Search over strain along [0001] under uniaxial stress for the wanted volume per atom of Sb (R-3m)

This part of the work searches over strain along [0001] under uniaxial stress for Sb (R-3m) until its volume per atom matches 30.061 Å³ to within 0.040 Å³, using SCAN calculations in VASP 6.6.1. The available settings are -2.4, -1.2, 0, +1.2 and +2.4 %, and nothing in between can be run.

We started at -2.4 % and got 29.667 Å³.

Our current value is too low, and stretching a crystal usually gives it more volume. That tells us which side to search, so the next setting was -1.2 %, giving 29.856 Å³.

A linear estimate from the last two runs points to about +0.1 %. The nearest available setting is 0 %, and it gives 30.043 Å³.

We are now within the tolerance of the target, so no further runs are needed. In total the search took three runs.